For Na5LiSe6 (P-62m), we look for the pressure that brings the volume per atom to 22.6 Å³, allowing a deviation of 0.2 Å³, and we do so by running PET-MAD-S 1.6 calculations in UPET. Here the choice is limited: a run can be performed at 0, 1.5, 3, 4.5 and 6 GPa, and at no other setting.

At 6 GPa, the first calculation gives a value of 21.1 Å³. So far the result is too low. Physics tells us that pressure lowers the volume per atom, and following that hint we move to 3 GPa, where the value comes out at 22.7 Å³. Since this is within the tolerance of the target, the search ends at this point. Between the runs, interpolation puts the point of exactly 22.6 Å³ near 3.19 GPa.